Using PBE in CP2K, we look for the biaxial strain in the (0001) plane that brings the volume per atom of Al2AsP (P3m1) to 23.438 Å³, allowing a tolerance of 0.060 Å³. It should be kept in mind that the calculations were restricted to 0, +1.2, +2.4 and +3.6 %.

The search opens with a run at 0 %, which gives 22.137 Å³. The current value is too low, and the physics offers a clear guide here: stretching a crystal usually gives it more volume. Following this, the search turns to +2.4 %, where the value is 22.972 Å³. From a linear estimate based on the last two runs, the target should lie near +3.7 %. A run at the nearest available setting, +3.6 %, gives 23.401 Å³. The value falls within the tolerance, and the search stops here, having used three runs.